Reaching a target volume per atom in Cd5Te2SeS2 (R3m) through the biaxial strain in the (0001) plane

To find the biaxial strain in the (0001) plane at which Cd5Te2SeS2 (R3m) has a volume per atom of 29.478 Å³ (within 0.080 Å³), I ran Stillinger-Weber calculations in LAMMPS. Calculations can only be done at -2, -1, 0, +1 and +2 %.

A first calculation at +1 % returns 29.229 Å³. So far the value is too low. The next setting follows from the fact that stretching a crystal usually gives it more volume, which points to +2 %. Its result is 29.624 Å³. The search ends without a match. The results for +1 % and +2 %, which are adjacent settings, bracket 29.478 Å³, yet both miss the tolerance. Best is +2 % with 29.624 Å³, and interpolating linearly gives about +1.6 %.